This search seeks the strain along [11-20] under uniaxial stress for which AlInAsP (P3m1) has a density of 4.088 g/cm³, with a tolerance of 0.006 g/cm³. Each run is a PBE calculation performed in VASP. Within this study, a crystal can be evaluated at 0, +1.5, +3 and +4.5 % only.

A first calculation is made at +1.5 % and returns 4.104 g/cm³. The result up to this point is too high. Given that stretching a crystal usually lowers its density, the setting +3 % is examined next. It gives 4.076 g/cm³. The adjacent settings +1.5 % and +3 % enclose the target of 4.088 g/cm³ between their results, and no further setting lies between them. Neither result is within the tolerance. The closest result is that of +3 %, 4.076 g/cm³, and a straight line between the two reaches the target near +2.4 %.